## Crystals of space group I-42m screened for a target minimum direct gap

Out of 12 crystals of space group I-42m, one with a minimum direct gap of 2.6 eV is wanted, within 0.1 eV. The minimum direct gap of each candidate is calculated separately, with PBE in SIESTA. Earlier calculations give the volume per atom of each candidate, as listed below.

| candidate | volume per atom (Å³) |
|---|---|
| ZnAg2SnS4 | 24.10 |
| ZnAg2SiS4 | 21.72 |
| ZrTi3O8 | 10.55 |
| ZnIn2Se4 | 28.68 |
| ZnAg2GeS4 | 22.60 |
| LaYGa2O6 | 11.81 |
| Zr3HfSe8 | 24.73 |
| YAl2BiO6 | 10.76 |
| Cd4Te3Se | 34.70 |
| ZrHf3O8 | 11.39 |
| ZrSn3O8 | 11.97 |
| Zr2HfTiO8 | 11.27 |

For crystals of space group I-42m, earlier results indicate that the minimum direct gap is mostly smaller where the volume per atom is larger. The choice of candidates follows this trend.

1. Starting with ZnAg2SnS4, the calculated minimum direct gap is 0.2 eV.
2. Since the value is too low, the next choice is YAl2BiO6, with a smaller volume per atom of 10.76 Å³. The result is 2.6 eV.

This is the crystal the search was looking for.